## Cu (fcc): which pressure gave the Fermi velocity we were after

We used ABINIT with PBE to work out which pressure gave Cu (fcc) a Fermi velocity of 10.80 ×10⁵ m/s, allowing 0.01 ×10⁵ m/s either way. Only the settings 0, 1.5, 3 and 6 GPa are admissible for the calculations.

To begin with we ran at 0 GPa, and the result was 10.75 ×10⁵ m/s. That first run, at the outermost setting, gave a value that was too low. Nothing lay past it, so we went the other way to 1.5 GPa, and the result was 10.77 ×10⁵ m/s.

The linear estimate from the last two runs put the target at about 3.8 GPa, so we went to 3 GPa, the nearest available setting. That gave 10.80 ×10⁵ m/s. This result was close enough to the target of 10.80 ×10⁵ m/s, and the search ended after three runs.